Among 15 films with (110) faces, which one has an electron affinity close to 3.213 eV? We accept anything within 0.100 eV. Each run is an r2SCAN calculation in GPAW.

First, the known values. Earlier calculations give each candidate's band gap, as listed here.

```
candidate       crystal structure             film  band gap (eV)
Si3Ge(110)                   Pmma  4.1 Å, H-capped          2.885
CsCl(110)               CsCl type            8.4 Å          5.072
SiGe(110)             zinc blende  7.8 Å, H-capped          1.484
CdGeAs2(110)                I-42d            6.4 Å          0.680
CsYHgSe3(110)                Cmcm           12.2 Å          2.392
CuSi2N3(110)               Cmc2_1           14.2 Å          2.361
MgGeP2(110)                 I-42d            4.1 Å          1.630
AlP(110)              zinc blende           13.5 Å          1.434
Si3Sn(110)                   C2/m  7.7 Å, H-capped          1.893
AlAs(110)             zinc blende            4.0 Å          2.341
V2Zn2O7(110)                 C2/m            5.0 Å          2.813
Ba2CaMoO6(110)              Fm-3m            5.9 Å          2.834
MgSe(110)             zinc blende            4.2 Å          3.721
Cs2Te3(110)                Cmc2_1            6.9 Å          1.380
BaWO4(110)               I4_1/amd            8.5 Å          4.731
```

We can lean on earlier results for films with (110) faces. In those, the electron affinity is mostly smaller where the band gap is larger. So we pick candidates with that in mind.

We calculate MgSe(110) first and get 2.994 eV. Below target. We go to Ba2CaMoO6(110), with its smaller band gap of 2.834 eV, and get 2.047 eV. That is a step back. Ba2CaMoO6(110) moved away from the target, against the trend. So the band gap alone does not decide it. We fell short. So we pick SiGe(110), which has a smaller band gap of 1.484 eV. The result is 3.231 eV. This meets 3.213 eV within the tolerance. So the search has found its crystal.